**Finding a crystal with a chosen change in volume per atom among oxygen-doped crystals**

Our search covers 9 oxygen-doped crystals. The target is a change in volume per atom of −0.684 % with a tolerance of 0.100 %. Each step is one calculation with MACE-MPA-0 in MACE.

Earlier calculations provide a useful starting point. The table lists the distance to the site's neighbours of every candidate.

```
candidate  crystal structure                                                                defect  mean distance to neighbours (Å)
ZrHf3C2N2             I4/mmm                                             O-doped, cell of 32 atoms                           2.3423
ZrHfTiN3                P3m1                                             O-doped, cell of 24 atoms                           2.3441
B2PN                      Cm                                             O-doped, cell of 24 atoms                           1.9540
NaLiAsPN4                I-4                                             O-doped, cell of 32 atoms                           1.7529
Zr2CN                 P4/mmm                                             O-doped, cell of 32 atoms                           2.3814
Ca2InN                  Cmcm                                             O-doped, cell of 32 atoms                           2.4505
ScN                   I4/mmm      O-doped, −3% biaxial strain in the (001) plane, cell of 32 atoms                           2.2592
CeP                rock salt                                             O-doped, cell of 32 atoms                           2.7586
Na2HCl                  C2/m  O-doped, +0.5% biaxial strain in the (10-10) plane, cell of 36 atoms                           2.2992
```

In earlier results for oxygen-doped crystals, crystals with a larger distance to the site's neighbours mostly show a smaller change in volume per atom. The choice of candidate follows this trend.

We start the search with O-doped CeP and obtain −2.365 %.

We are below the target, so the next crystal should have a smaller distance to the site's neighbours. O-doped Zr2CN fits, with 2.3814 Å, and gives 0.108 %.

A linear estimate from the last two results points to a distance to the site's neighbours of about 2.5022 Å. Among the remaining crystals, O-doped Ca2InN is closest at 2.4505 Å, and it yields −0.619 %.

The result lies within the tolerance, so we have found the crystal we wanted after three runs.